### Looking through films that contain antimony for the right minimum direct gap

In this example we search 9 films that contain antimony for one with a minimum direct gap of 0.9 eV, within 0.1 eV. Each candidate's minimum direct gap is calculated in turn with r2SCAN+D3(BJ)-ATM in the unnamed code.

Here is the mean nearest-neighbour distance of each candidate, as found in earlier calculations.

| candidate | crystal structure | film | mean nearest-neighbour distance (Å) |
|---|---|---|---|
| BSbO4(110) | I4_1/amd | 4.4 Å | 1.599 |
| RbSbF6(11-20) | R-3 | 11.6 Å | 2.020 |
| Ga2SbP(11-20) | R3m | 4.1 Å | 2.371 |
| AgSbS(100) | Pnma | 12.3 Å | 2.450 |
| Ga2SbAs(11-20) | P3m1 | 4.2 Å | 2.444 |
| Ga2BSbAs2(11-20) | P3m1 | 7.8 Å | 2.264 |
| GaInSb2(100) | Pmn2_1 | 8.9 Å | 2.685 |
| AlInSbAs(11-20) | P3m1 | 6.6 Å | 2.535 |
| In4CdSb4S(11-20) | R3m | 6.8 Å | 2.718 |

We can use earlier results for films that contain antimony here: those with a larger mean nearest-neighbour distance mostly have a smaller minimum direct gap, so this guides the choice.

1. We begin with AlInSbAs(11-20), which gives a minimum direct gap of 1.4 eV.
2. We are above the target, so we go to GaInSb2(100), whose mean nearest-neighbour distance is larger at 2.685 Å. This gives 1.1 eV.
3. Since the value is too high, we look for a larger mean nearest-neighbour distance. In4CdSb4S(11-20) has 2.718 Å, and its result is 0.9 eV.

This lies within the tolerance, so we have found our crystal after three runs.